# The density of states near the Fermi level of TiSi2 (Cmcm) as a function of thickness of a film with (001) faces

For TiSi2 (Cmcm), the thickness of a film with (001) faces is sought at which the density of states near the Fermi level equals 0.352 states/eV per atom within a tolerance of 0.010 states/eV per atom. The density of states near the Fermi level is calculated with PBEsol using Quantum ESPRESSO. Calculations are available only at 5.3, 7.1, 8.9 and 10.7 Å.

Initially, a run is made at 5.3 Å. It returns 0.513 states/eV per atom. A value that is too high at the very edge of the range leaves only one direction open. Accordingly, 7.1 Å is tried next, with a result of 0.458 states/eV per atom. The direction of the last step was correct, but its size was not sufficient. A run further on, at 8.9 Å, yields 0.348 states/eV per atom. This satisfies the tolerance. The search therefore ends, having required three runs in total.